I want to find the share of C replaced by Si at which C (single layer) has an in-plane Young's modulus of 186 N/m, within 8 N/m. For this I use PBEsol in SIESTA. My calculations are limited to the following settings: 0, 37.5, 62.5, 87.5 and 100 %.

To start, I take 87.5 % and get 84 N/m. That is too low, and a single run does not tell me which way to go, so I try 62.5 % next. This gives 123 N/m. If the value changed linearly, the target would be reached at about 22 %. The closest available setting is 37.5 %. It gives 182 N/m. This is close enough to the target of 186 N/m, and the search ends after three runs.